Target refractive index among crystals of two elements

The search covers 12 crystals of two elements. Refractive index is calculated successively with PBEsol in Quantum ESPRESSO 7.5 until a value within 0.04 of 2.01 is found.

Values of the band gap, known from earlier calculations, are:

\begin{tabular}{lrr}
\hline
candidate & structure & band gap (eV) \\
\hline
TlCl & CsCl type & 1.786 \\
BeS & zinc blende & 2.912 \\
ZrO2 & P4\_2/mnm & 3.592 \\
SiC3 & P-4m2 & 1.148 \\
BN & zinc blende & 4.349 \\
GeC & P6\_3mc & 2.053 \\
Li2S & antifluorite & 3.207 \\
GeO2 & P6\_322 & 3.292 \\
TiO2 & P4\_2/nmc & 2.445 \\
MgO & wurtzite & 3.383 \\
SrSe & rock salt & 2.037 \\
SnS2 & I-42d & 1.741 \\
\hline
\end{tabular}

For crystals of two elements, earlier results indicate that the refractive index is mostly lower where the band gap is larger. Candidates are selected accordingly. The first candidate is GeO2. Its refractive index is 1.63. The result falls short of the target. The next choice, TiO2, has a smaller band gap of 2.445 eV and gives 2.82. Linear estimate from the last two results: band gap ≈ 3.022 eV. Nearest remaining candidate: BeS (2.912 eV), result 2.32. A straight line through the last two results puts the target at a band gap of about 3.202 eV. Of the candidates left, Li2S comes nearest, at 3.207 eV, and it gives 1.99. The crystal sought has been found, after four runs.